A target minimum direct gap among crystals of three elements

This brief searches 11 crystals of three elements for a minimum direct gap of 0.52 eV within 0.10 eV. Candidates are calculated one by one with LDA in SIESTA 5.4.2. All structures were relaxed with PBEsol before these calculations.

Listed below is the mean atomic mass of each candidate, known beforehand.

```
candidate,structure,mean atomic mass (u)
Y2Si2O7,C2/m,31.45
LiAgTe,Pnma,80.80
TiSnO4,R-3m,38.43
TiSnO4,P6_3mc,38.43
MgCdF4,Cmmm,35.45
Ga3In2N5,R3m,50.88
AlIn3O6,R3,46.74
MgV2O6,C2/m,24.69
HfSnO3,P4mm,69.04
Zr3HfO8,Amm2,48.35
HfTiO4,Pmn2_1,48.39
```

In crystals of three elements, as earlier results show, a smaller minimum direct gap mostly accompanies a higher mean atomic mass. The search uses this as a guide.

The first candidate is MgCdF4, with a minimum direct gap of 4.18 eV. The last result is too high, so a crystal with a higher mean atomic mass comes next: HfSnO3, at 69.04 u. It gives 2.02 eV. Above target. Next is LiAgTe, whose mean atomic mass is higher, at 80.80 u. It returns 0.53 eV. Close enough to 0.52 eV, so this crystal is the one looked for.